We search for the biaxial strain in the (0001) plane that brings the band gap of ScInN2 (R-3m) to 1.097 eV within 0.009 eV, using PBE in VASP. The setup permits calculations at -1, 0, +1 and +2 % and at no other settings.

A first calculation at 0 % returns 1.027 eV.

Too low. Since one point does not fix the direction, a second run at -1 % follows and yields 0.952 eV.

From the last two runs, a linear estimate gives about +0.9 %. The closest setting is +1 %, and it gives 1.096 eV.

The result lies within the tolerance, which ends the search after three runs.